Finding the strain along [110] under uniaxial stress that sets the density of Ba2TiMoO6 (P4/mmm)

We look for the strain along [110] under uniaxial stress at which Ba2TiMoO6 (P4/mmm) has a density of 6.700 g/cm³, within 0.006 g/cm³. The runs use PBEsol in VASP 6.6.1. The search is limited to -3.6, -2.4, -1.2 and 0 %. Runs at other settings are not possible.

Starting at 0 % yields 6.663 g/cm³. So far the result is too low. We know that stretching a crystal usually lowers its density. This points to -1.2 %, which gives 6.701 g/cm³. That is close enough to 6.700 g/cm³. The search stops after two runs. For exactly 6.700 g/cm³, interpolation gives about -1.17 %.